We look for the share of Rb replaced by K that brings the electronic permittivity of RbH (rock salt) to 2.909, allowing a deviation of 0.006. Each run uses PBEsol in VASP. Runs are possible at 0, 25, 50, 75 and 100 % and at no other setting.

We start at 0 %. The result is 2.957.

Next comes 50 %, which gives 2.907. It is chosen because the first run, made at the extreme setting, gave a value that was too high, so only settings on the opposite side are left to try.

That result is close enough to 2.909, and the search stops after two runs.